Tuning the mean nearest-neighbour distance of Ti2Te2C (I4/mmm) by share of Te replaced by Se

For Ti2Te2C (I4/mmm), the question was at which share of Te replaced by Se its mean nearest-neighbour distance would equal 2.3066 Å, to within 0.0050 Å. Runs with optB88-vdW in CP2K were made to answer it. The calculations were restricted to the settings 0, 25, 50, 75 and 100 %, and no other values were accessible.

A first run was made at 75 % and gave 2.3269 Å. The value lay above the target, but one run did not indicate the direction of change. A second run at 25 % gave 2.3720 Å. A straight line through the last two runs reached the target at about 98 %. The nearest available setting was 100 %, which gave 2.3047 Å. That value was close enough to 2.3066 Å, and no further runs were made. In total the search took three runs.